A screen of crystals of 5 elements for a desired band gap

Among 12 crystals of 5 elements, the search is for a crystal with a band gap of 4.85 eV, within 0.20 eV, and the candidates are taken one by one and calculated with HSE06 using VASP 6.6.1. The calculations start from crystal structures that had already been relaxed with PBEsol.

Each candidate's mean atomic mass is available beforehand and is given in the following table.

```
candidate      structure  mean atomic mass (u)
LaTiAlGeO6         F-43m                  38.2
AlGa2InSb2As2         Pm                  84.3
Au2HgSnSe3S           Cm                 122.8
Zr2HfSi2PbO12         C2                  45.3
PtSn3Te2Se3S3         Pm                  95.0
Na2LiSc3N3Cl3         Cm                  28.0
La4Cu2AgAuSe8         P2                 101.2
ZrHfTiSiO8          Imm2                  39.5
Cs2InAgBr5Cl        I4mm                  92.3
CaTiSnPbO6         F-43m                  51.0
SnPbSb2Cl2O4        Amm2                  70.4
MnIn2AgSe2S2        Fmm2                  76.8
```

The choice of candidates is guided by earlier results for crystals of 5 elements, in which the band gap is mostly smaller where the mean atomic mass is higher.

The search opens with SnPbSb2Cl2O4, for which the band gap comes to 2.54 eV.

Because the value is below the target, LaTiAlGeO6 is tried next, since its mean atomic mass of 38.2 u is lower. It returns 4.08 eV.

This falls short of the target, and the search therefore turns to a crystal with a lower mean atomic mass, namely Na2LiSc3N3Cl3 (28.0 u). Its result is 4.74 eV.

This crystal is therefore the one that was sought, and the search ends here.